## Screening crystals of space group I-4m2 for a given maximum atomic spin moment

Using GPAW with PBE, we calculate the maximum atomic spin moment of 12 crystals of space group I-4m2 one by one until one comes to 2.20 μB, within 0.10 μB.

The table lists the mean nearest-neighbour distance for each candidate, taken from earlier calculations.

| candidate | mean nearest-neighbour distance (Å) |
|---|---|
| NbVO4 | 1.9874 |
| LaFePtGe2 | 2.6599 |
| FeCoPd2 | 2.6761 |
| ZrTaCoSi2 | 2.5089 |
| MnTe | 2.7075 |
| NiO | 1.9393 |
| LaGa2FePt | 2.6727 |
| HfVCoSi2 | 2.4518 |
| NbMoO4 | 2.0267 |
| MnPdSb | 2.6986 |
| TiNbO4 | 2.0039 |
| RbMnTe2 | 2.9286 |

For crystals of space group I-4m2, earlier results link a larger mean nearest-neighbour distance to a larger maximum atomic spin moment in most cases. Candidates are picked with this in mind. The calculation for NbMoO4, the first candidate, yields a maximum atomic spin moment of 2.05 μB. The result falls short of the target. We move to a larger mean nearest-neighbour distance and take HfVCoSi2 (2.4518 Å), which yields 0.92 μB. Against the rule of thumb, HfVCoSi2 took the value further from the target. The mean nearest-neighbour distance alone does not decide the outcome, and we go on. To raise the value, the next candidate has a larger mean nearest-neighbour distance. This is MnTe at 2.7075 Å, giving 4.01 μB. Linear estimate from the last two results: a mean nearest-neighbour distance of about 2.5577 Å. The nearest remaining candidate, ZrTaCoSi2 at 2.5089 Å, gives 1.12 μB. A straight line through the last two results puts the target at a mean nearest-neighbour distance of about 2.5831 Å. Of the remaining candidates, LaFePtGe2 comes nearest (2.6599 Å), and it gives 2.20 μB. This crystal falls within the tolerance and is therefore the match. The search took five runs.